With LDA in SIESTA 5.4.2, the density of 16 crystals that contain zinc is calculated in turn to find one within 0.1 g/cm³ of 5.2 g/cm³. The candidates and their known mean atomic mass are as follows:

```json
[
  {"candidate": "V3ZnCu3Pd (P4mm)", "mean atomic mass (u)": 64.41},
  {"candidate": "ZnCu2GeSe2S2 (Fmm2)", "mean atomic mass (u)": 60.90},
  {"candidate": "MgZn2C3N6 (C2/m)", "mean atomic mass (u)": 22.93},
  {"candidate": "ZnSiN2 (R-3m)", "mean atomic mass (u)": 30.37},
  {"candidate": "LiZn (P4/mmm)", "mean atomic mass (u)": 36.16},
  {"candidate": "Zn2CdHg3Te6 (Cm)", "mean atomic mass (u)": 134.21},
  {"candidate": "ZnCdHgTe3 (P3m1)", "mean atomic mass (u)": 126.86},
  {"candidate": "Mg2Zn3O5 (Imm2)", "mean atomic mass (u)": 32.47},
  {"candidate": "ZnHgTeS (P3m1)", "mean atomic mass (u)": 106.41},
  {"candidate": "ZnCd3Te3Se (R3m)", "mean atomic mass (u)": 108.05},
  {"candidate": "Zn2Hg2TeSe3 (Pm)", "mean atomic mass (u)": 112.06},
  {"candidate": "Mg2ZnCdO4 (P4/mmm)", "mean atomic mass (u)": 36.30},
  {"candidate": "ZnCdTe2 (R-3m)", "mean atomic mass (u)": 108.25},
  {"candidate": "Zn2Cd4Te5S (P1)", "mean atomic mass (u)": 104.20},
  {"candidate": "Zn2Al5Cu3 (Cm)", "mean atomic mass (u)": 45.63},
  {"candidate": "Zn7SeS6 (Imm2)", "mean atomic mass (u)": 52.07}
]
```

In earlier results for crystals that contain zinc, mean atomic mass and density mostly rise together, a higher mean atomic mass coming with a higher density. The next candidate is chosen accordingly.

1. Calculated first, LiZn gives 4.7 g/cm³.
2. The value is too low, so Zn7SeS6 is tried next for its higher mean atomic mass of 52.07 u. It gives 4.6 g/cm³.
3. The result for Zn7SeS6 moved away from the target, against the rule of thumb, so the mean atomic mass is not all that counts. The search goes on. Since the value is too low, the search moves to a higher mean atomic mass. The choice is ZnCu2GeSe2S2 (60.90 u), which gives 5.1 g/cm³.

This crystal is the one looked for, found after three runs.